### Search among crystals of three elements for a wanted formation energy

The task was to find which of 11 crystals of three elements had a formation energy of -2.0986 eV/atom, within 0.0800 eV/atom. The formation energy was calculated with LDA in Quantum ESPRESSO for one candidate at a time. The known mean atomic mass of each candidate is given below.

```
candidate  structure  mean atomic mass (u)
NbW2Mo3         C2/m                   125
Al3Cu2Pt      P4/mmm                    67
Li6MgCl8       Fm-3m                    23
Fe5Co3Ni2     P4/mmm                    57
SrRhAs      P6_3/mmc                    88
Ir3MoO8         C2/m                    67
InNiCu          P3m1                    79
WMoSe4         P-6m2                    99
Sr3Ca2O5        C2/m                    42
Pt4TeS3        I-42m                   126
HfTi2C3       I4/mmm                    52
```

Previous results for crystals of three elements pointed to a higher formation energy in those with a higher mean atomic mass, and this served as the guide for the search.

The calculation for the first candidate, InNiCu, gave -0.0507 eV/atom. Because the last result was too high, Li6MgCl8, with a lower mean atomic mass of 23 u, was calculated next and gave -2.0498 eV/atom. That result matched -2.0986 eV/atom within the tolerance, so the search stopped after two runs.